The task is to find the biaxial strain in the (0001) plane that brings the volume per atom of Zr2Ti2CN3 (R-3m) to 11.274 Å³ within 0.020 Å³. I use MACE-MPA-0 in MACE for each run. Only the following settings can be computed: -0.75, 0, +0.75 and +1.5 %.

My first calculation is at 0 %, and the result is 11.059 Å³.

+0.75 % is the next setting I try, because the value is too low and stretching a crystal usually gives it more volume. It yields 11.162 Å³.

I draw a straight line through the last two results. It meets the target near +1.57 %, so I run at +1.5 %, the closest setting, and get 11.267 Å³.

This satisfies the tolerance, so no further run is needed.